Matching the elastic constant C44 to a target across crystals that contain silicon

The goal is an elastic constant C44 of 115 GPa, to within 4 GPa, among 15 crystals that contain silicon. Candidates are calculated one after another with GFN1-xTB in tblite 0.8.0.

For every candidate, the mean nearest-neighbour distance is already available from previous calculations and is listed below.

| candidate | structure | mean nearest-neighbour distance (Å) |
|---|---|---|
| SiSn | P6_3/mmc | 2.468 |
| HfSi5N8 | F-43m | 1.891 |
| Si3Ge3Sn2 | P3m1 | 2.502 |
| HfSi5N8 | I-4 | 1.776 |
| Si6Ge7Sn | R3 | 2.466 |
| Si6GeSn | R3m | 2.442 |
| Si5PbN8 | F-43m | 1.904 |
| Ti3SiC4 | P-43m | 1.922 |
| Si9Sn2C | P3 | 2.252 |
| Si6SnPb | P-42m | 2.482 |
| SiGe4Sn | P3m1 | 2.489 |
| Si2GeSn3 | I-4m2 | 2.581 |
| SiSn7 | P-43m | 2.697 |
| Si5SnC6 | R3 | 1.931 |
| ZrSi5N8 | F-43m | 1.892 |

Earlier results for crystals that contain silicon show that those with a larger mean nearest-neighbour distance mostly have a lower elastic constant C44. This guides the choice of candidates.

Starting with SiGe4Sn, the elastic constant C44 comes out at 28 GPa. Below the target. Next is HfSi5N8 (F-43m), whose mean nearest-neighbour distance is smaller at 1.891 Å, with a result of 117 GPa. The crystal fits the target 115 GPa. The search is finished.